## Setting the minimum direct gap of PbTe (rock salt) by pressure

The goal is the pressure at which PbTe (rock salt) has a minimum direct gap of 0.520 eV, to within 0.006 eV. Each run uses LDA in CP2K 2026.2. Only 0, 1, 2 and 3 GPa are open to calculation.

The first run, at 0 GPa, gives 0.556 eV.

The result is too high, and the first run sat at the edge of the range. So only one direction is left. Running 1 GPa gives 0.517 eV. That is within the tolerance, so no further run is needed. Total: two runs.